Calculations with PET-MAD-S 1.6 (UPET 0.3.1) were used to establish which biaxial strain in the (001) plane brings the volume per atom of TiTa5C6 (C2/m) to 10.752 Å³, with a tolerance of 0.030 Å³. Only the settings -3, -1.5, 0, +1.5 and +3 % were accessible in the calculations.

At 0 %, the initial value is 10.945 Å³. Because stretching a crystal usually gives it more volume, a result that is too high points to -3 % as the next setting. That run gives 10.576 Å³.

Next, -1.5 % is chosen as the available setting nearest to -1.6 %, where a straight line through the last two results meets the target. It gives 10.768 Å³. This lies within the tolerance, so the search ends here.